The electron affinity across films that contain aluminium and a match to the target

I went looking among 10 films that contain aluminium for one with an electron affinity of 4.005 eV (tolerance 0.100 eV), running GPAW with HSE06@PBE on one candidate after another. The atomic positions and cells were taken from a prior r2SCAN relaxation.

I already had the band gap of every candidate from previous calculations, listed below.

| candidate | crystal structure | film | band gap (eV) |
|---|---|---|---|
| Al2GaSbAs2(100) | I-4m2 | 8.4 Å | 1.442 |
| AlGaAsP(11-20) | P3m1 | 7.9 Å | 2.333 |
| AlN(001) | rock salt | 18.2 Å | 4.423 |
| AlBN2(010) | Cm | 4.0 Å | 2.532 |
| AlInAsP(100) | Pmn2_1 | 10.2 Å | 1.743 |
| AlGa2AsP2(11-20) | P3m1 | 5.9 Å | 1.121 |
| AlGa2P3(100) | C2 | 17.3 Å | 1.841 |
| Li3AlGa2Se3S3(010) | Cm | 11.0 Å | 3.048 |
| CaLaAlO4(100) | I4mm | 3.7 Å | 4.470 |
| TaAlO4(110) | I4_1md | 6.9 Å | 5.393 |

Among films that contain aluminium, a larger band gap has mostly gone with a smaller electron affinity in earlier results. I let that steer which candidate to try. I began with AlN(001) and found an electron affinity of 1.121 eV. As the last result was too low, the search moved to a smaller band gap and took AlGa2AsP2(11-20) (1.121 eV), giving 4.727 eV. A straight line through the last two results puts the target at a band gap of about 1.782 eV. Of the crystals left, AlInAsP(100) comes nearest (1.743 eV), and it gave 3.996 eV. That makes this the crystal I was after, matching 4.005 eV closely enough.